**Selecting from crystals that contain iron by their densities**

The task is to find, among 9 crystals that contain iron, one whose density is 16.007 g/cm³ within 0.200 g/cm³. Candidates are calculated one by one with PBEsol, using GPAW 26.7.0.

For every candidate the mean atomic mass is known in advance. The values are given below.

```json
[
  {"candidate": "Fe2PdPt", "structure": "I4/mmm", "mean atomic mass (u)": 103.30},
  {"candidate": "TiFeO3", "structure": "R3c", "mean atomic mass (u)": 30.34},
  {"candidate": "Hf3Fe6Sn2C", "structure": "P-3m1", "mean atomic mass (u)": 93.33},
  {"candidate": "FePdPt2", "structure": "Pmmm", "mean atomic mass (u)": 138.11},
  {"candidate": "BaFeCoAs2", "structure": "I-4m2", "mean atomic mass (u)": 80.39},
  {"candidate": "FeCo8Se8", "structure": "Fm-3m", "mean atomic mass (u)": 68.18},
  {"candidate": "GaFe2", "structure": "P6/mmm", "mean atomic mass (u)": 60.47},
  {"candidate": "TaAlFe2", "structure": "Heusler", "mean atomic mass (u)": 79.91},
  {"candidate": "Fe6SiGe2", "structure": "P-62m", "mean atomic mass (u)": 56.49}
]
```

For crystals that contain iron, earlier results link a higher mean atomic mass to a higher density in most cases. The choice of the next candidate follows this rule. Calculated first, BaFeCoAs2 has a density of 7.040 g/cm³. Below the target as it is, this result calls for a crystal with a higher mean atomic mass. The choice falls on Fe2PdPt, with 103.30 u, which gives 12.831 g/cm³. Since the value falls short of the target, the search moves to FePdPt2, whose mean atomic mass of 138.11 u is higher. Its result is 16.140 g/cm³. Here the target of 16.007 g/cm³ is met, and the crystal in question has been found after three runs.